Using MACE with MACE-MPA-0, a series of runs is made to locate the biaxial strain in the (001) plane at which the density of InCu7O4 (C2/m) matches 6.044 g/cm³ to within 0.005 g/cm³. Calculations can be run only at the following settings: -3, -2, -1 and 0 %.

Run one is made at 0 % and gives 5.977 g/cm³. It is known that stretching a crystal usually lowers its density. With the present value too low, the search therefore moves to -2 %, which returns 6.032 g/cm³.

Still short of the target, though heading the right way, so the next run goes on to -3 %. The result is 6.059 g/cm³. Between the adjacent settings -3 % and -2 % the result crosses 6.044 g/cm³, but neither result is within tolerance, so no available setting qualifies. The closest is -2 % (6.032 g/cm³). Interpolating linearly between them gives an estimate of about -2.4 %.